Biaxial strain in the (100) plane required for a target volume per atom in Ta2MoO8 (Cmm2)

We want to find the biaxial strain in the (100) plane that brings the volume per atom of Ta2MoO8 (Cmm2) to 14.034 Å³, within 0.020 Å³. The volume per atom is calculated with r2SCAN, using VASP 6.6.1. The available settings are limited to 0, +0.8, +1.6 and +2.4 %, and no runs are possible between or beyond them.

A first run at 0 % gives 13.863 Å³. So far the result is too low. It is known that stretching a crystal usually gives it more volume, and this points to +1.6 % as the next setting. That run gives 14.180 Å³. From the last two runs, a linear estimate places the target near +0.86 %. The run at +0.8 %, the nearest available setting, gives 14.021 Å³. This is within the tolerance, so the search ends here after three runs.